Runs with PBEsol in SIESTA were carried out on La2HfMnO6 (P4/mmm) to find the pressure that gives a maximum atomic spin moment of 2.627 μB, within 0.008 μB. Only the settings 0, 1.5, 3 and 6 GPa are available for the runs.

A first run was made at 1.5 GPa, giving 2.574 μB. A second run at 6 GPa was needed, because the value was too low and one run alone gives no direction. It yielded 2.480 μB.

A linear estimate from the last two runs places the target near -1.0 GPa. The closest available setting is 0 GPa, where 2.632 μB was obtained. This agrees with the target of 2.627 μB within the tolerance. The search is therefore completed, after three runs.